Using PBEsol in the unnamed plane-wave code, I searched for the biaxial strain in the (001) plane that brings the maximum zone-centre phonon frequency without LO shift of AlRu (CsCl type) to 317 cm⁻¹, within 1 cm⁻¹. The settings are limited to 0, +0.8, +1.6 and +2.4 %, so any run has to use one of them.

At 0 %, the first run gave 321 cm⁻¹. Starting from the extreme setting gave a result above the target, so there was only one direction left to go. I moved to +1.6 %, and the result was 312 cm⁻¹. Drawing a straight line through the last two results, I expected the target near +0.71 %. The closest setting I could use was +0.8 %, which gave 317 cm⁻¹. Since this lies within the tolerance, no further runs were needed. The search took three runs in total.